The question addressed here is at which strain along [110] under uniaxial stress the band gap of KMgF3 (cubic perovskite) comes to 6.80 eV, allowing a deviation of 0.01 eV. Calculations with PBE+D4, run in CP2K, are used to answer it. Because runs are possible only at -1.5, 0, +1.5 and +3 %, any setting outside this list lies beyond what the data set can address.

Starting at 0 %, the value obtained is 6.86 eV.

The result is too high, but one run cannot show which way the setting should change, so the next calculation is done at -1.5 %. It gives 6.91 eV.

From a straight line through the previous two points, the target should lie at about +1.8 %. The run at +1.5 %, the closest setting available, returns 6.80 eV.

With this the search was complete, since the result is within the tolerance.